# Screening crystals of space group P-3m1 by maximum zone-centre phonon frequency without LO shift

Which of the 16 crystals of space group P-3m1 has a maximum zone-centre phonon frequency without LO shift of 381.6 cm⁻¹, within 40.0 cm⁻¹, is found by calculating candidates in turn with PBEsol in VASP.

From earlier calculations, the volume per atom of every candidate is known. The values are:

```
candidate,volume per atom (Å³)
Cs2TiF6,18.1
BaMg2Sb2,31.6
Rb2PtF6,16.3
CuAg2Br3,21.2
Sr2CaBi2,37.5
Ni2RuSi6,13.6
SiC2,9.1
SrAl2H2,16.0
Zn2CdSb2,23.4
YSc2N3,12.2
Ti2NCl,12.5
La2SeO2,20.1
CaPb2P2,26.7
Zr2SN2,14.3
HfMoC2,11.6
SrZn2N2,13.2
```

Within crystals of space group P-3m1, earlier results show that candidates with a larger volume per atom mostly have a lower maximum zone-centre phonon frequency without LO shift. The next candidate is chosen accordingly. For SiC2, the first candidate, the calculated maximum zone-centre phonon frequency without LO shift is 1126.8 cm⁻¹. To lower the result, Zn2CdSb2 is taken next, with a larger volume per atom of 23.4 Å³. It gives 158.8 cm⁻¹. Linear estimate: volume per atom about 20.1 Å³. Nearest remaining candidate: La2SeO2, 20.1 Å³. Result: 386.7 cm⁻¹. The result is within the tolerance, so this is the crystal that was looked for.